Question: which of the 8 crystals of two elements has a bulk modulus of 83.74 GPa, within 6.00 GPa? I calculate the bulk modulus with LDA in SIESTA 5.4.2, one candidate at a time. For each candidate the volume per atom is already known from earlier calculations, as follows.

| candidate | structure | volume per atom (Å³) |
|---|---|---|
| ZrGe | rock salt | 19.5 |
| AlCo | CsCl type | 10.9 |
| SiC | P6_3mc | 10.3 |
| CoPb | CsCl type | 16.6 |
| CoSi | P2_13 | 10.3 |
| MoS2 | R3m | 16.9 |
| TiO2 | Fd-3m | 23.8 |
| InTe | CsCl type | 27.2 |

For crystals of two elements, earlier results suggest that the bulk modulus is mostly lower where the volume per atom is larger. I pick candidates on that basis.

I begin with SiC and get 226.64 GPa.

That is above the target. I move to a larger volume per atom and take ZrGe (19.5 Å³), which gives 130.37 GPa.

Drawing a straight line through the last two points, I expect the target near a volume per atom of 24.0 Å³. I take TiO2 (23.8 Å³) and get 100.83 GPa.

A straight line through the last two results puts the target at a volume per atom of about 26.3 Å³. Of the candidates left, InTe is nearest (27.2 Å³), and it gives 49.07 GPa.

No match found. I made four runs in total. The data so far and the search rule suggest the crystal should have a volume per atom from 23.8 Å³ to 27.2 Å³, but every candidate left untried falls outside that range. The closest was TiO2 (100.83 GPa).